### The mean nearest-neighbour distance of Os (hcp) as a function of shear strain between [0001] and [1-100]

The question here: at what shear strain between [0001] and [1-100] does the mean nearest-neighbour distance of Os (hcp) reach 2.6542 Å, within 0.0020 Å? We answer it with PET-OMAD-S calculations in UPET. In this set of calculations, runs are possible at 0, +0.75, +1.5 and +2.25 % and nowhere in between.

The first run, at +1.5 %, gives 2.6493 Å. That is too low, and one run cannot tell us which way to go, so we try +2.25 % next. It gives 2.6399 Å. The value moved away from the target, so the next run is at +0.75 %, in the opposite direction, giving 2.6587 Å. The results for the neighbouring settings +0.75 % and +1.5 % bracket 2.6542 Å, but both fall outside the tolerance. The nearest is +0.75 %, at 2.6587 Å. If we interpolate in a straight line, the target sits at about +1.11 %.